### Search among crystals that contain silver for a set density

Which of these 8 crystals that contain silver has a density of 5.25 g/cm³, within 0.30 g/cm³? We calculate the density one candidate at a time, using PBEsol in SIESTA. Known mean atomic mass for all candidates:

| candidate | structure | mean atomic mass (u) |
|---|---|---|
| AgSnF6 | P-1 | 42.6 |
| AgTeSe2 | I4/mmm | 98.4 |
| AgBiO3 | R-3 | 73.0 |
| Ag2AuSn | Pmm2 | 132.9 |
| In2Ag2TeS3 | C2 | 83.6 |
| Ag3Pt | I4/mmm | 129.7 |
| AgHgH3 | cubic perovskite | 62.3 |
| Cu5Ag | P4/mmm | 70.9 |

For crystals that contain silver, earlier results show a trend: those with a higher mean atomic mass mostly have a higher density. The search uses this.

First candidate: AgBiO3. Its density is 8.30 g/cm³. Too high. Next is a crystal with a lower mean atomic mass: AgSnF6, at 42.6 u. It gives 5.12 g/cm³. That matches the target of 5.25 g/cm³. This is the crystal sought.